To find the strain along [100] under uniaxial stress at which Zn4TeSe2S (Pmm2) attains a uniaxial stress of 0.71 GPa, within 0.20 GPa, we performed a series of PBEsol calculations with GPAW 26.7.0. Since runs are possible only at -2, -1, +1 and +2 %, the answer is restricted to these values.

At +2 %, the initial run gives 1.56 GPa. It is known that more stretching needs more tensile stress. As the current result was too high, this pointed to +1 % as the next setting, and the run there gave 0.81 GPa. This value lies within the tolerance, so the search was complete after two runs.